# How the share of Sn replaced by Pb controls the mean nearest-neighbour distance of CdSn3S4 (Pm-3m)

Here the task is to find which share of Sn replaced by Pb gives CdSn3S4 (Pm-3m) a mean nearest-neighbour distance of 2.870 Å, within 0.003 Å, and PET-MAD-S 1.6 calculations in UPET 0.3.1 do the work. What we have to work with is a fixed set of settings, namely 0, 33.3, 66.7 and 100 %.

The first run is at 33.3 %, and it comes out at 2.893 Å.

Too high, but one run alone doesn't show the direction, so we try 100 % next and get 2.936 Å.

We stepped the wrong way there. Going to 0 %, on the opposite side, gives 2.869 Å.

So we have hit the target of 2.870 Å within the tolerance, and it took three runs in total.